### The work function of films with (110) faces: finding a suitable crystal

Our task is to find, among 12 films with (110) faces, a crystal whose work function equals 4.976 eV within 0.040 eV. Calculations with PBEsol in GPAW 26.7.0 are carried out for one candidate at a time.

The table below lists the mean nearest-neighbour distance of the candidates, as obtained in earlier calculations.

```
candidate     crystal structure                    film  mean nearest-neighbour distance (Å)
Ga2Pt(110)         antifluorite                   6.3 Å                                 2.54
HfRu(110)             CsCl type                   6.8 Å                                 2.73
ScZrGa2(110)               Pmmm                   9.6 Å                                 2.84
BeAlB(110)         half-Heusler                   5.2 Å                                 2.10
InP(110)              rock salt                   9.7 Å                                 2.66
ScNbGa2(110)             P4/mmm                   6.1 Å                                 2.82
CoCu3(110)                 Pmmm                   6.1 Å                                 2.43
ScAg(110)             CsCl type                  14.4 Å                                 2.85
Li2AgGe(110)            Heusler                   6.6 Å                                 2.60
Ta2AlGa(110)               Pmmm                   7.0 Å                                 2.75
Al2NiRu(110)             P4/mmm                  10.5 Å                                 2.49
AlGaCo2(110)                  –  8 Å, Al at the surface                                 2.42
```

For films with (110) faces, earlier results indicate that the work function is mostly smaller where the mean nearest-neighbour distance is larger. The choice of candidate is guided accordingly. We begin with Ta2AlGa(110), for which the calculation gives 4.669 eV. Too low a value calls for a smaller mean nearest-neighbour distance. The next candidate is InP(110), at 2.66 Å, and it yields 4.670 eV. The value lies below the target, which points to a crystal with a smaller mean nearest-neighbour distance. For Al2NiRu(110), with 2.49 Å, the result is 4.877 eV. From a linear estimate based on the last two results, the target should lie at a mean nearest-neighbour distance of about 2.41 Å. The nearest candidate left is AlGaCo2(110) (2.42 Å), which gives 4.954 eV. The result matches the target of 4.976 eV within the tolerance, so this is the crystal we were looking for.